Selecting one of the crystals that contain hafnium by its band gap

The question is which of the 9 crystals that contain hafnium reaches a band gap of 1.00 eV within 0.05 eV. Each candidate gets its own calculation with HSE06 in VASP 6.6.1. All calculations start from structures relaxed with rev-vdW-DF2.

The candidates and their known mean atomic mass are as follows:

| candidate | mean atomic mass (u) |
|---|---|
| Hf2PtSn2Te10 (P3m1) | 137.7 |
| ZrHf2S6 (P-3m1) | 71.2 |
| Hf5Se7S3 (P3m1) | 102.8 |
| ZrHfTe2Se2 (P2/m) | 113.8 |
| HfSnSeS3 (P3m1) | 78.7 |
| HfWTe3S (P-3m1) | 129.5 |
| HfSn2Se3S3 (P3m1) | 83.2 |
| HfSn2SeS5 (P3m1) | 72.8 |
| HfWSnSe6 (P3m1) | 106.1 |

For crystals that contain hafnium, earlier results link mean atomic mass and band gap. A higher mean atomic mass usually comes with a smaller band gap. The next candidate is chosen on this basis.

1. The first calculation, for HfSn2SeS5, gives 1.37 eV.
2. That is too high. The next candidate has a higher mean atomic mass. It is HfSn2Se3S3, at 83.2 u, and it gives 0.99 eV.

This is the crystal sought. The search took two runs.